# Pressure and the density of HgGeO3 (R32)

The aim is to find the pressure at which the density of HgGeO3 (R32) reaches 9.26 g/cm³, within 0.03 g/cm³. This is determined by calculations with PBEsol in VASP 6.6.1. Runs are restricted to the settings 0, 3, 6 and 12 GPa.

At 0 GPa, the first run yields 9.08 g/cm³. At this stage the result was too low. It is known that pressure raises the density. Accordingly, the search moved to 6 GPa, where the calculated value was 9.39 g/cm³. The straight line through the two most recent points crosses the target at about 3.5 GPa. A run at 3 GPa, the nearest available setting, gives 9.24 g/cm³. As this is within the tolerance of the target value, no further runs were made. The search required three runs.